Our task is to find the biaxial strain in the (001) plane that brings the volume per atom of PtIrSi2 (P2_1/m) to 14.346 Å³, within 0.030 Å³. Each trial is a calculation with PET-OMat-S, run in UPET. The available settings are limited to -3.6, -2.4, -1.2 and 0 %. Other settings cannot be computed.

The search begins at 0 %, and this run gives 14.928 Å³. Here the result is too high. Since stretching a crystal usually gives it more volume, we can tell where to look rather than guess. The next run uses -1.2 %, and it yields 14.739 Å³. A linear estimate from the last two runs puts the target at about -3.7 %. The closest setting we can use is -3.6 %, and it gives 14.365 Å³. The result lies within the tolerance, so no further runs are needed.